This study identifies, by calculation, the biaxial strain in the (100) plane required for the mean nearest-neighbour distance of GaInCdO4 (Imma) to equal 2.0821 Å within 0.0009 Å. All runs use PBE as implemented in VASP 6.6.1. Runs are available exclusively at -2.25, -1.5, -0.75 and 0 %, and no intermediate settings were examined.

The first calculation, at -2.25 %, gives 2.0697 Å. The present value is too low. Because stretching a crystal usually moves its atoms apart, the appropriate next setting is -1.5 %, and this yields 2.0754 Å. A linear estimate from the two latest runs gives approximately -0.62 %. Running at the nearest available setting, -0.75 %, yields 2.0815 Å. As this matches 2.0821 Å within the tolerance, the procedure is complete after three runs.